Which of 10 crystals that contain chlorine has a minimum direct gap of 1.941 eV, within 0.200 eV? We calculate the minimum direct gap one candidate at a time with HSE06@PBE in GPAW 26.7.0. Before these calculations, all structures had been relaxed with PBEsol. The table below gives the known mean atomic mass of each candidate.

```
candidate                   mean atomic mass (u)
Sr2ClF3 (R3m)                                 45
ZnCl2 (I-42d)                                 45
Ca2BiCl (P3m1)                                81
Cs3P2Cl9 (P-3m1)                              56
LiAgCl2 (R-3m)                                46
K2TeCl6 (Fm-3m)                               46
Cs2PtCl6 (Fm-3m)                              75
KClO4 (Pnma)                                  23
NaLiICl (P4/mmm)                              48
CsSnCl3 (cubic perovskite)                    72
```

In earlier results for crystals that contain chlorine, mean atomic mass and minimum direct gap mostly move in opposite directions: a higher mean atomic mass tends to mean a smaller minimum direct gap. First up is ZnCl2. Its minimum direct gap is 5.643 eV. Too high. We move to Cs2PtCl6, whose mean atomic mass is higher at 75 u, and get 3.410 eV. Since the result is above the target, we pick a crystal with a higher mean atomic mass, namely Ca2BiCl (81 u). It gives 1.475 eV. This search ends without a hit. The guiding rule, together with the three runs made, suggests a mean atomic mass somewhere from 75 u to 81 u, yet every candidate left to try sits outside that range. The nearest value came from Ca2BiCl, at 1.475 eV.